The task is to identify which of 10 crystals that contain indium has a mean nearest-neighbour distance of 2.316 Å within 0.030 Å. Candidates are calculated one after another with PBE, using SIESTA. For all candidates, the mean atomic mass is available beforehand. The values are listed below.

| candidate | structure | mean atomic mass (u) |
|---|---|---|
| Na3InO2 | Pmmm | 36.0 |
| AlInSbP | R3m | 73.6 |
| InAgTeS | I2_12_12_1 | 95.6 |
| GaIn10Sn | C2 | 111.4 |
| Mg2InTl | F-43m | 92.0 |
| Mg3InB | Pm-3m | 39.7 |
| Al4In4SbAs3P4 | Cm | 64.9 |
| K2InAuCl6 | Fm-3m | 60.3 |
| In2Ni3 | R-3m | 81.1 |
| In2Ni4CuAg | Pm | 79.5 |

Among crystals that contain indium, earlier results indicate that the mean nearest-neighbour distance is mostly larger where the mean atomic mass is higher. This trend was used in selecting candidates.

The first candidate is K2InAuCl6, for which a mean nearest-neighbour distance of 2.822 Å is obtained.

With the result above the target, Na3InO2 is selected next for its lower mean atomic mass of 36.0 u. This yields 2.304 Å.

The search ends with Na3InO2, for which 2.304 Å is obtained, meeting the target of 2.316 Å.